## Searching crystals that contain silicon for a chosen band gap

We have 8 crystals that contain silicon and want one with a band gap of 0.40 eV, give or take 0.10 eV. Each candidate gets its own LDA calculation in SIESTA. All calculations start from crystal structures that PBE has already relaxed. The search can draw on the mean atomic mass, known for all candidates and listed below.

```
candidate          mean atomic mass (u)
SiGe5Sn2 (Ima2)                   78.58
PdPtSi2 (P2_1/m)                  89.42
SiGeN2O (Cc)                      28.95
Si5GeSnC5 (P3)                    32.65
Si2Ge3 (R3m)                      54.81
HfTiSi2O8 (I-4m2)                 34.21
SiGe9 (R3m)                       68.18
NbSi4C5 (I-4m2)                   26.53
```

Earlier data on crystals that contain silicon suggest that the mean atomic mass and the band gap move apart: a higher mean atomic mass mostly comes with a smaller band gap. The choice of candidates follows this. We begin with Si5GeSnC5, which gives 1.74 eV. Too high. We turn to Si2Ge3, whose mean atomic mass is higher at 54.81 u, and obtain 0.35 eV. Si2Ge3 gives 0.35 eV, close enough to 0.40 eV, so we stop here.